### The share of Ge replaced by Si at which PdPtGe2 (Pmc2_1) reaches a target lattice parameter a

The aim is to find the share of Ge replaced by Si at which the lattice parameter a of PdPtGe2 (Pmc2_1) reaches 3.50 Å, to within 0.01 Å. This is determined from calculations with MACE-MPA-0 in MACE 0.3.16. The settings open to calculation are limited to 0, 25, 50, 75 and 100 %.

The first run, at 50 %, gives 3.59 Å. The result exceeds the target, and a second point is needed to see which way to go. At 25 % the value is 3.63 Å. The last step went the wrong way, so the next run is at 75 %, on the other side. It gives 3.53 Å. A straight line through the last two runs reaches the target at about 90 %. The nearest available setting is 100 %, which gives 3.50 Å. As this is within the tolerance around the target, the search ends.